Dependence of the density of Pb5Te4S (I4/mmm) on pressure

The pressure at which the density of Pb5Te4S (I4/mmm) reaches 7.94 g/cm³, within 0.02 g/cm³, is determined from PET-OMat-S calculations performed with UPET. No settings other than 0, 0.5, 1, 1.5 and 2 GPa were available for the calculations.

The search is started at 2 GPa, where 8.10 g/cm³ is obtained. The current value was too high. Given that pressure raises the density, a run at 1.5 GPa was carried out, and 8.01 g/cm³ was found. A linear estimate from the last two runs places the target near 1.11 GPa, so the closest available setting, 1 GPa, is used next and yields 7.93 g/cm³. With this value, the target of 7.94 g/cm³ is reached within the tolerance after three runs, and the search was stopped.